A search for a set band gap across crystals of space group P2_1/m

We search 12 crystals of space group P2_1/m for a band gap of 3.21 eV within 0.20 eV, running r2SCAN in VASP on one candidate after another. The structures are relaxed with PBEsol first and then used as they are. The following table gives the mean atomic mass of every candidate.

| candidate | mean atomic mass (u) |
|---|---|
| ZrHfSi2 | 81.5 |
| CdBiBrO2 | 86.7 |
| Sn3P2N2 | 63.7 |
| Li2SiSnCO7 | 23.7 |
| PdPtSiGe | 100.6 |
| CaTeO3 | 43.1 |
| Na2SiSnCO7 | 26.4 |
| Cs2ZnCl4 | 67.6 |
| K2SiSnCO7 | 29.1 |
| MgSb2 | 89.3 |
| BaSeO3 | 52.9 |
| TaVO5 | 44.6 |

For crystals of space group P2_1/m, earlier results link a higher mean atomic mass to a smaller band gap in most cases, and the search follows this trend.

The search begins with Sn3P2N2. Its band gap comes out at 0.28 eV. To raise the value, we pick a crystal with a lower mean atomic mass, Li2SiSnCO7 at 23.7 u. It gives 3.99 eV. From the last two results, a linear estimate gives a mean atomic mass of about 32.1 u. The closest candidate left is K2SiSnCO7 (29.1 u), which gives 3.95 eV. Too high. The next choice is TaVO5, with a higher mean atomic mass of 44.6 u, and it returns 1.84 eV. Below target. Next comes CaTeO3, with a lower mean atomic mass (43.1 u), and the result is 3.21 eV. This crystal meets the target of 3.21 eV, so the search ends after five runs.